Adjusting the share of Si replaced by Sn to obtain a chosen density for Si (diamond)

This study searches for the share of Si replaced by Sn that brings the density of Si (diamond) to 4.9 g/cm³, to within 0.1 g/cm³, using PET-OMAD-S calculations in UPET. Only the settings 0, 12.5, 62.5, 75 and 100 % were available for the runs.

The search begins at 75 %, with a result of 5.2 g/cm³. The first value lies above the target, but with only one point the direction is unclear. A second run at 12.5 % gives 3.0 g/cm³. From the last two runs, a linear estimate puts the target at about 66 %. The closest setting available is 62.5 %, and there the result is 4.9 g/cm³. This meets the target of 4.9 g/cm³ within the tolerance, so the search stops after three runs.